The question here is which of 11 crystals that contain oxygen has a minimum direct gap of 1.056 eV, within 0.200 eV. I calculated the minimum direct gap for one candidate at a time with PBE+D3(BJ) in VASP.

The mean nearest-neighbour distance of each candidate is known from earlier calculations and is listed in the following table.

```json
[
  {"candidate": "Zn4S3O", "structure": "Cm", "mean nearest-neighbour distance (Å)": 2.164},
  {"candidate": "CdPbO2", "structure": "P4mm", "mean nearest-neighbour distance (Å)": 2.268},
  {"candidate": "ZrHfSi2O8", "structure": "Amm2", "mean nearest-neighbour distance (Å)": 1.865},
  {"candidate": "La2Si3O9", "structure": "P6_3/m", "mean nearest-neighbour distance (Å)": 1.738},
  {"candidate": "SrPbO3", "structure": "P6_3mc", "mean nearest-neighbour distance (Å)": 2.253},
  {"candidate": "NbAuSe2O7", "structure": "Cmcm", "mean nearest-neighbour distance (Å)": 1.837},
  {"candidate": "MgSiO3", "structure": "Ibam", "mean nearest-neighbour distance (Å)": 1.690},
  {"candidate": "LiS2ClO2", "structure": "Imm2", "mean nearest-neighbour distance (Å)": 1.754},
  {"candidate": "MgSnO2", "structure": "Imma", "mean nearest-neighbour distance (Å)": 2.057},
  {"candidate": "AlGaIn2O6", "structure": "R3", "mean nearest-neighbour distance (Å)": 1.965},
  {"candidate": "Nb2PbSb2O9", "structure": "I4/mmm", "mean nearest-neighbour distance (Å)": 2.094}
]
```

In earlier results for crystals that contain oxygen, those with a larger mean nearest-neighbour distance mostly had a smaller minimum direct gap. I relied on this when choosing the next candidate.

1. A first calculation for ZrHfSi2O8 gave 3.026 eV.
2. As the result was above the target, the next candidate needed a larger mean nearest-neighbour distance. Zn4S3O, with 2.164 Å, gave 0.792 eV.
3. From the last two results, a linear estimate pointed to a mean nearest-neighbour distance of about 2.129 Å. Among the remaining candidates, Nb2PbSb2O9 was closest, with 2.094 Å, and its result was 2.161 eV.

The search produced no crystal with the desired property. The closest value, 0.792 eV, was obtained for Zn4S3O. According to the computed results and the selection rule, a suitable crystal should have a mean nearest-neighbour distance between 2.094 Å and 2.164 Å, but none of the candidates still untried has a mean nearest-neighbour distance in that range.